This section determines the biaxial strain in the (111) plane that gives ZrN (rock salt) a mean nearest-neighbour distance of 2.3006 Å, within 0.0010 Å, from LAK calculations in VASP. The available settings are limited to -2.4, -1.6, -0.8 and 0 %.

The first run, at 0 %, gives 2.3145 Å. We know that stretching a crystal usually moves its atoms apart. As the present value is too high, the search continues with -1.6 % and obtains 2.3008 Å. This lies within the tolerance of the target, and the search ends here.